## Determination of the share of Na replaced by Li yielding a specified band gap for Na2O (antifluorite)

For Na2O (antifluorite), the share of Na replaced by Li that brings the band gap to 4.797 eV within 0.080 eV was sought through calculations with PBE in FLEUR. Prior to these calculations, the structures were relaxed with PBEsol. Results can be obtained at 0, 25, 50, 87.5 and 100 %, and at no other settings.

The calculation at 87.5 %, the first of the series, gave 4.614 eV. As the value was too low and the direction of change was not yet known, a second run was made at 100 %. It gave 5.032 eV. Between 87.5 % and 100 %, two neighbouring settings, the target of 4.797 eV is passed, but neither result lies within the tolerance. The nearer one belongs to 87.5 % and amounts to 4.614 eV. On a straight line between the two, the target would be reached at about 93 %.